The question for SiC (zinc blende) is this: at which share of Si replaced by Ti does its density come to 3.78 g/cm³, within 0.03 g/cm³? Calculations with PBEsol in SIESTA 5.4.2 will tell us. In answering this, we are restricted to the settings at which a run can be made, namely 0, 25, 50, 75 and 100 %.

Starting at 0 %, we obtain 3.17 g/cm³. The first run was made at one end of the range of settings, and its value came out too low. Only settings on one side of it are left to try, so we turn next to 50 %, which gives 3.52 g/cm³. Going on in the same direction, to 100 %, because the last step did not go far enough, we obtain 3.84 g/cm³. Since the target falls between the values found at 50 % and 100 %, the next run is at 75 %, in between, and it yields 3.68 g/cm³. The target of 3.78 g/cm³ falls between the results for 75 % and 100 %, two adjacent settings, and neither is close enough to count. We therefore report the closer one, 100 %, with 3.84 g/cm³, and note that a linear estimate puts the target at about 91 %.